Using GPAW and PBEsol, we look for the biaxial strain in the (100) plane at which the calculated density of Al2Ni (C2/m) equals 4.712 g/cm³, allowing a deviation of 0.009 g/cm³. The calculations in this exercise can only be run at the following settings: -1.5, -0.75, 0, +0.75 and +1.5 %.

As a starting point we take 0 %, and the result is 4.669 g/cm³. Our current result is too low, and we know that stretching a crystal usually lowers its density. This tells us which side of the range to search, and the next run, with −1.5 %, gives 4.751 g/cm³.

The linear estimate based on the last two runs is about −0.79 %. Since −0.75 % is the nearest setting we have, we run there and find 4.713 g/cm³. Since the value now falls within the tolerance, no further runs are needed, and the search finishes after three runs.